Calculations with MACE-MPA-0 in MACE serve to determine the biaxial strain in the (001) plane at which Ga2Cu (P4/mmm) reaches a volume per atom of 15.634 Å³, within 0.020 Å³. The accessible settings are limited to -2.25, -1.5, -0.75 and 0 %, and no intermediate values can be run.

The search starts at -1.5 %, which gives 15.504 Å³. Because stretching a crystal usually gives it more volume, a value that is too low indicates which side to search next. The choice is 0 %, giving 15.778 Å³. From a linear estimate through the last two runs, the target lies near -0.79 %. The run at -0.75 %, the closest available, gives 15.640 Å³. The search is complete, since this value is within the tolerance.

Below, each run described above appears in the sequence in which it was performed.

```json
[
  {"strain (%)": -1.5, "volume per atom (Å³)": 15.504},
  {"strain (%)": 0, "volume per atom (Å³)": 15.778},
  {"strain (%)": -0.75, "volume per atom (Å³)": 15.640}
]
```